Which of 17 crystals that contain gallium has a formation energy of -0.5657 eV/atom, within 0.0300 eV/atom? The formation energy is determined for one candidate at a time with CP2K 2026.2 using PBE+D3. For all candidates the mean atomic mass is available in advance, as the following table shows.

```
candidate	structure	mean atomic mass (u)
GaInAs2	Pmc2_1	83.6
Al3GaSb2As2	R3m	68.0
AlGaBi2	P3m1	128.7
GaBSbP3	P3m1	49.2
GaN	zinc blende	41.9
Al5Ga2As5P2	R3m	50.8
Al5GaAs2N4	P31m	34.2
Ga2BSbAs2	Cm	70.3
LiGa2AgTe4	I-4	95.6
Ga3SbAsP	P3m1	72.8
Ga2SeS	P-6m2	62.6
GaInSbAs	R3m	95.3
AlGa6InAs6P2	Cm	67.0
AlGaInSb3	Cm	96.1
GaInS2	P-6m2	62.2
Al2Ga3Sb3As2	R3m	77.8
Ga6As3P2N	P31m	59.9
```

Since earlier results for crystals that contain gallium show that those with a higher mean atomic mass mostly have a higher formation energy, the mean atomic mass of each candidate offered a guide to where its formation energy would lie.

Beginning with Al3GaSb2As2, one obtains a formation energy of -0.2572 eV/atom. The value lies above the target, which points to a candidate whose mean atomic mass is lower. For GaN, with 41.9 u, the result is -0.5675 eV/atom. This crystal is therefore the one that was sought, and the search ended there.